Finding the biaxial strain in its plane at which WMo3O12 (single layer) reaches a target band gap

The aim here is to find the biaxial strain in its plane at which the band gap of WMo3O12 (single layer) equals 3.27 eV to within 0.04 eV. The calculations use GLLB-SC as implemented in GPAW 26.7.0. All calculations start from structures relaxed beforehand with r2SCAN. Calculations are available only at -2, -1, 0, +1 and +2 %.

A first calculation at +2 % yields 3.46 eV. A value that is too high at the extreme setting of the range leaves only one direction open. The search continued with +1 % and obtained 3.27 eV. This meets the target 3.27 eV within the tolerance, and no further run is needed.